## The density of Al3In3As5P (Cm) as a function of strain along [001] under uniaxial stress

At which strain along [001] under uniaxial stress the density of Al3In3As5P (Cm) reaches 4.65 g/cm³, within 0.01 g/cm³, is determined below by a series of PBEsol calculations in VASP. The available runs are restricted to the settings -4.5, -3, -1.5 and 0 %.

Starting at 0 %, the calculation returns 4.61 g/cm³. It is known that stretching a crystal usually lowers its density. With the present value too low, the appropriate next setting is -1.5 %, and it gives 4.64 g/cm³. This meets the target within the tolerance, and the search is concluded.